Hf2Ta3Nb2C7 (I4mm): choosing the biaxial strain in the (001) plane to obtain a given volume per atom

The question is at which biaxial strain in the (001) plane the volume per atom of Hf2Ta3Nb2C7 (I4mm) reaches 11.952 Å³, to within 0.040 Å³. Calculations with MACE 0.3.16 at the MACE-MPA-0 level are used to answer it. Calculations are, however, available only at -2, -1, 0, +1 and +2 %, so the answer must be drawn from these settings alone.

Starting at 0 %, one obtains 11.601 Å³. Because stretching a crystal usually gives it more volume, a value that is too low indicates which side of the range to explore. The next run, at +2 %, yields 11.966 Å³. This agrees with the target of 11.952 Å³ to within the tolerance, and the search ends after two runs. The runs, interpolated, suggest that 11.952 Å³ itself corresponds to approximately +1.92 %.